The aim is to find the biaxial strain in the (0001) plane at which MoSeS (P6_3mc) has a density of 6.080 g/cm³, to within 0.010 g/cm³. Each run uses rev-vdW-DF2 in Quantum ESPRESSO. Runs can be performed at -1, 0, +1 and +2 % and at no other settings.

The search begins at 0 %, which gives 5.988 g/cm³. It is established that stretching a crystal usually lowers its density. With the value so far too low, the search continues at -1 %. The result is 6.085 g/cm³. This meets the tolerance. The search is complete. An interpolation between the runs places the exact value of 6.080 g/cm³ near -0.95 %.